It is to be determined at which pressure the mean nearest-neighbour distance of GeSnTeS (P4/mmm) is 2.84 Å, with a tolerance of 0.01 Å. LDA calculations in CP2K are used for this. Calculations can be carried out only at the following settings: 0, 2, 4 and 6 GPa.

A first run was made at 6 GPa, giving 2.79 Å.

The result so far is too low. Given that pressure usually brings the atoms closer together, the appropriate next setting is 4 GPa, and the value obtained with it is 2.82 Å.

A straight line through the last two runs reaches the target at about 2.7 GPa. The nearest available setting, 2 GPa, was run next and gave 2.84 Å.

The value is accepted, since it falls within the tolerance of the target. The search ends after three runs.